### Dependence of the volume per atom of W2Se3S (P3m1) on strain along [1-100] under uniaxial stress

The aim is to find the strain along [1-100] under uniaxial stress at which W2Se3S (P3m1) has a volume per atom of 20.03 Å³ within 0.01 Å³, using r2SCAN+D3(BJ) calculations in the unnamed code. Runs are available only at -0.75, 0, +0.75 and +1.5 %.

A first calculation at 0 % yields 19.84 Å³. Because stretching a crystal usually gives it more volume, a value that is too low calls for a move toward +0.75 %. That run gives 19.94 Å³.

The last two results, joined by a straight line, point to about +1.42 %. We run the nearest available setting, +1.5 %, and obtain 20.03 Å³. The search is complete after three runs, since this value is within the tolerance.